## Tuning the minimum direct gap of Al4In3As4P3 (R3m) through the strain along [0001] under uniaxial stress

For Al4In3As4P3 (R3m), the strain along [0001] under uniaxial stress is to be found at which the minimum direct gap comes to 0.951 eV, with a tolerance of 0.010 eV. The runs are done with PBEsol in the unnamed code. Runs may be carried out at -1.6, -0.8, 0, +0.8 and +1.6 %, and at no other settings.

A starting run at 0 % yields 0.836 eV. This is too low, and with one run it is not yet known which way to go. A second run is made at -0.8 %, giving 0.899 eV.

From a straight line through the last two results, the target is expected near -1.46 %. The run is made at -1.6 % and gives 0.955 eV. This result is accepted, as it falls within the tolerance of the target. The search required three runs.